# Tuning the maximum zone-centre vibration frequency of Na2Se (antifluorite) by varying the share of Na replaced by K

Using UPET with PET-OMAD-S, we search for the share of Na replaced by K at which the maximum zone-centre vibration frequency of Na2Se (antifluorite) equals 175.2 cm⁻¹ within 4.0 cm⁻¹. Calculations are possible at 0, 12.5, 50, 87.5 and 100 %, but not at any setting in between.

The first run, at 100 %, gives 143.3 cm⁻¹. At the extreme setting the value is too low. With no setting further out to try, the search has to continue on the opposite side, and 87.5 % is the next candidate. Its result is 152.7 cm⁻¹. A straight line through the last two runs reaches the target at about 58 %. The nearest available setting is 50 %, which gives 176.7 cm⁻¹. That is within the tolerance, so the search finishes after three runs.